This section follows a search through 9 crystals that contain copper for a product of resistivity and mean free path of 12.32 ×10⁻¹⁶ Ω m², with a tolerance of 0.20 ×10⁻¹⁶ Ω m², where each candidate was calculated in turn with PBE in VASP.

The table below lists the volume per atom of each candidate, as known from earlier calculations.

<table>
<tr><th>candidate</th><th>volume per atom (Å³)</th></tr>
<tr><td>Co2CuAg (P-6m2)</td><td>13.11</td></tr>
<tr><td>CuRh (NiAs type)</td><td>13.28</td></tr>
<tr><td>NbCu (NiAs type)</td><td>16.64</td></tr>
<tr><td>NiCu2Ru (R3m)</td><td>12.34</td></tr>
<tr><td>TiCu (P3m1)</td><td>14.73</td></tr>
<tr><td>Al2NiCu (P-6m2)</td><td>13.18</td></tr>
<tr><td>Sc2CuAg (Heusler)</td><td>18.93</td></tr>
<tr><td>CoNiCuPt (P4mm)</td><td>12.48</td></tr>
<tr><td>TiAl2Cu (Imm2)</td><td>15.13</td></tr>
</table>

For crystals that contain copper, previous results indicate that the product of resistivity and mean free path is mostly larger when the volume per atom is larger, and the search made use of this.

The search begins with CuRh, which gives a product of resistivity and mean free path of 5.93 ×10⁻¹⁶ Ω m². The value is too low, which points to a crystal with a larger volume per atom, and NbCu, whose volume per atom is 16.64 Å³, yields 23.65 ×10⁻¹⁶ Ω m². Drawing a straight line through the last two points gives a volume per atom of roughly 14.49 Å³ for the target, and the nearest remaining candidate, TiCu (14.73 Å³), yields 12.29 ×10⁻¹⁶ Ω m². This crystal meets the target within the tolerance and ends the search.